### Pressure needed for a target density of states near the Fermi level of CoMo2 (fluorite)

Aim: find the pressure at which the density of states near the Fermi level of CoMo2 (fluorite) reaches 1.278 states/eV per atom, within 0.008 states/eV per atom. Calculations with PBEsol in GPAW answer this. Only the settings 0, 4, 8 and 16 GPa can be computed.

The search starts at 0 GPa. The result is 1.300 states/eV per atom. Run 1 was at an end of the available range. The value was too high. The search continues on the one remaining side. Setting 4 GPa gives 1.261 states/eV per atom. Settings 0 GPa and 4 GPa are neighbours. Their results bracket 1.278 states/eV per atom, but neither lies within the tolerance. No setting in between is available. Best result: 4 GPa, with 1.261 states/eV per atom. Estimate from a straight line: about 2.3 GPa.